# Reaching a target transverse strain in Pt4Si3Ge (Pmc2_1) by adjusting the strain along [010] under uniaxial stress

For Pt4Si3Ge (Pmc2_1), the aim is a transverse strain of -0.650 %, within 0.070 %. The strain along [010] under uniaxial stress is varied, and each setting is calculated with PET-OMAD-S in UPET. The accessible settings are limited to -2, -1, +1 and +2 %.

The search begins at +1 %, which yields -0.337 %. So far the value is too high. The relevant fact is that a crystal that is stretched in one direction usually shrinks across it. Accordingly, +2 % is tried next. Its result is -0.664 %.

The target of -0.650 % is thus met within the tolerance. The search ends after two runs. An interpolation between the runs places the exact value of -0.650 % near +1.96 %.